Adjusting thickness of a film with (001) faces to reach a target mean nearest-neighbour distance in LiGaO2 (I4_1/amd)

This section reports on a search for the thickness of a film with (001) faces at which LiGaO2 (I4_1/amd) attains a mean nearest-neighbour distance of 1.9780 Å, with a tolerance of 0.0009 Å. All runs use PBEsol in VASP 6.6.1. The runs are restricted to 4.3, 6.4, 8.5 and 10.7 Å, and no other settings are available.

The initial run was made at 10.7 Å and produced 1.9727 Å.

The starting setting was the most extreme one available. Its value fell short of the target. Settings on the far side do not exist, so the search moved the other way. With 8.5 Å, the value is 1.9732 Å.

The last step went in the right direction but not far enough, so the next run was made further on, at 6.4 Å. It gave 1.9786 Å.

This lies within the tolerance of the target, and the search is concluded after three runs.

The runs described above are listed below in the order in which they were carried out.

| thickness (Å) | mean nearest-neighbour distance (Å) |
|---|---|
| 10.7 | 1.9727 |
| 8.5 | 1.9732 |
| 6.4 | 1.9786 |